We look for the share of O replaced by N at which SrTiO3 (cubic perovskite) has a lattice parameter a of 3.962 Å, within 0.001 Å. The runs use SevenNet-0 in SevenNet. Only the following settings are available for calculation: 0, 4.17, 8.33 and 16.67 %.

At 16.67 %, the first run yields 3.971 Å.

The first run, made at the end of the available range, gave too high a value. This leaves the settings on one side only. Of these, 8.33 % is next, and it yields 3.962 Å.

The deviation from the target 3.962 Å is within the tolerance. The search ends here.